Using PET-OMat-S in UPET, runs at several settings of the strain along [110] under uniaxial stress are made until the volume per atom of NaCl (rock salt) lies within 0.02 Å³ of 22.99 Å³. The available settings are limited to -1.6, -0.8, 0, +0.8 and +1.6 %.

At 0 %, the first run yields 23.09 Å³.

The value so far is too high. Since stretching a crystal usually gives it more volume, the next setting is -0.8 %, which gives 23.00 Å³.

The target value 22.99 Å³ is reached within the tolerance, which ends the search.